Using r2SCAN+D3(BJ) in the unnamed plane-wave code, we calculate the substitution energy of 9 phosphorus-doped crystals one after another until one reaches 3.829 eV within 0.080 eV.

We collect the change in volume per atom of the candidates, taken from earlier calculations, in the following table.

<table>
<tr><th>candidate</th><th>crystal structure</th><th>defect</th><th>change in volume (%)</th></tr>
<tr><td>WSeS</td><td>P-6m2</td><td>P-doped, cell of 24 atoms</td><td>-1.05</td></tr>
<tr><td>ZrHfTiS6</td><td>P3m1</td><td>P-doped, cell of 36 atoms</td><td>-1.10</td></tr>
<tr><td>Mo4TeSe4S3</td><td>Pm</td><td>P-doped, cell of 24 atoms</td><td>-1.41</td></tr>
<tr><td>Bi2TeI</td><td>R-3m</td><td>P-doped, cell of 32 atoms</td><td>-2.70</td></tr>
<tr><td>ScAlGa4N6</td><td>Cm</td><td>P-doped, cell of 36 atoms</td><td>3.47</td></tr>
<tr><td>VMo3Te8</td><td>Pm</td><td>P-doped, cell of 24 atoms</td><td>-1.59</td></tr>
<tr><td>NbWMo2S8</td><td>Pm</td><td>P-doped, cell of 36 atoms</td><td>-0.53</td></tr>
<tr><td>WMoS4</td><td>P-3m1</td><td>P-doped, cell of 48 atoms</td><td>-0.44</td></tr>
<tr><td>GaInN2</td><td>Cm</td><td>P-doped, cell of 36 atoms</td><td>3.31</td></tr>
</table>

Earlier results for phosphorus-doped crystals show that those with a larger change in volume per atom mostly have a higher substitution energy, and this trend guides the choice among the candidates.

Starting with P-doped Mo4TeSe4S3, we find a substitution energy of 1.300 eV.

Being below the target, this points to a crystal with a larger change in volume per atom, and P-doped ScAlGa4N6, at 3.47 %, yields 3.864 eV.

With this result, the search finds the crystal that matches the target of 3.829 eV.